## Selecting from films with (11-20) faces by their electron affinity

Which of 13 films with (11-20) faces has an electron affinity of 3.99 eV, within 0.09 eV? We calculate the electron affinity for one candidate at a time with HSEsol in VASP. We took the crystal structures as relaxed beforehand with LDA. The following table summarises what earlier calculations tell us about the band gap of each candidate.

```
candidate	crystal structure	film	band gap (eV)
Al2InSb3(11-20)	P3m1	8.8 Å	1.27
Hg2TeSe(11-20)	P3m1	4.4 Å	2.27
Na2YTlF8(11-20)	–	8 Å, Tl at the surface	5.42
NaYF4(11-20)	R-3m	3.8 Å	8.45
ScAlCu2O4(11-20)	P-3m1	7.5 Å	3.02
NaNbSeS(11-20)	P-6m2	8.5 Å	0.47
MgSnSeS(11-20)	R3m	5.9 Å	2.26
ScAlN2(11-20)	R3m	9.7 Å	3.10
AlIn2Sb3(11-20)	P3m1	6.7 Å	0.53
BP(11-20)	wurtzite	6.3 Å	2.11
TlBiTeSe(11-20)	R3m	8.7 Å	1.22
Cd2TeSe(11-20)	P3m1	4.4 Å	3.04
CdHgSeS(11-20)	R3m	4.2 Å	2.45
```

For films with (11-20) faces, earlier results suggest that the electron affinity is mostly smaller where the band gap is larger. We let this guide the search.

1. Our first choice is CdHgSeS(11-20). Its electron affinity is 3.68 eV.
2. The value is too low. BP(11-20) has a smaller band gap, namely 2.11 eV, so it comes next, giving 4.05 eV.

This is the crystal we were looking for, and the search ends here.